For SnSiO4 (Cmmm), at which biaxial strain in the (001) plane does the volume per atom come to 10.15 Å³ within 0.02 Å³? This is settled by PBEsol+D3(BJ) calculations in SIESTA 5.4.2. Runs can only be done at -0.75, 0, +0.75 and +1.5 %. Nothing in between is available.

First run at 0 %: 10.01 Å³. Current result too low. Physically, stretching a crystal usually gives it more volume. That points towards +0.75 %, which returns 10.11 Å³. The last step went the right way but not far enough, so the next run is at +1.5 %, further on. It gives 10.21 Å³. No setting hits the target. +0.75 % and +1.5 % are neighbours and 10.15 Å³ lies between their results, but neither is within the tolerance. Closest is +0.75 % at 10.11 Å³. A straight line between the two reaches 10.15 Å³ at about +1.05 %.